Density of Si (diamond) as a function of share of Si replaced by C

For Si (diamond), the share of Si replaced by C is sought at which the density equals 3.33 g/cm³, with a tolerance of 0.03 g/cm³. The values are obtained from calculations with rSCAN in GPAW 26.7.0. For this purpose, computations are limited to the values 0, 12.5, 62.5, 87.5 and 100 %.

A first calculation is carried out at 100 % and returns 3.56 g/cm³. The search began at the edge of the range of settings, where the computed value proved too high. All remaining candidates lie on a single side, and among them 87.5 % is examined next, with a result of 3.41 g/cm³. The direction of the last step was correct, but its size was insufficient, so a run at 62.5 %, beyond the previous setting, follows. It gives 3.28 g/cm³. Although the results for the adjacent settings 62.5 % and 87.5 % enclose the target of 3.33 g/cm³, both lie outside the tolerance. Of the two, 62.5 % gives the closer value, 3.28 g/cm³. On a linear interpolation the target would be reached at about 72 %.